**Targeting a given density within crystals that contain arsenic**

The search covers 14 crystals that contain arsenic, with the aim of finding a density of 4.44 g/cm³ (tolerance 0.09 g/cm³). Candidates were calculated one after another with PBE in VASP.

Known values of the mean atomic mass for the candidates are as follows.

```
candidate    structure  mean atomic mass (u)
Zn3As2            Ia-3                 69.20
AlGaIn2As3N        R3m                 70.64
GaIn3AsP3         Imm2                 72.75
Al5Ga3Sb7As         P1                 79.46
Li2ZnCdAs2       P-4m2                 56.92
Al2In2As3P        Amm2                 67.42
Li2BiAsF12         P-1                 32.86
Ga3In3SbAs5         Pm                 87.50
In3As2N           P3m1                 84.72
La4As2O3         P-6m2                 83.72
Al5In3As4P4         P1                 56.43
Al3AsP2           P3m1                 36.30
Sb2AsP             R3m                 87.35
Fe3Pt3SbAs2      P-62m                113.82
```

Within crystals that contain arsenic, earlier results link a higher mean atomic mass to a higher density in most cases. The candidates were chosen on this basis.

The search starts with Al3AsP2, which gives 2.78 g/cm³.

Since the value falls short of the target, Al5In3As4P4 was taken next because of its higher mean atomic mass of 56.43 u. The result is 3.88 g/cm³.

Linear estimate: a mean atomic mass of about 66.68 u. Nearest remaining candidate: Al2In2As3P, with 67.42 u. Result: 4.38 g/cm³.

This crystal is the one sought, and the search ends after three runs.